# Adjusting the in-plane stress of Hg2AsF (P-6m2) by varying the biaxial strain in the (0001) plane

For Hg2AsF (P-6m2), the biaxial strain in the (0001) plane is to be found at which the in-plane stress comes to −0.691 GPa ± 0.200 GPa. Each setting is calculated with PET-OMat-S in UPET. The possible settings for a run are limited to -1.5, -0.75, +0.75 and +1.5 %, so the answer has to be found among these values.

Run 1 is made at −1.5 %. It gives −1.775 GPa. The value so far is too low. Since more stretching needs more tensile stress, the next run moves to −0.75 %, which gives −0.805 GPa. The deviation from the target is now within the tolerance. The search therefore ends after two runs.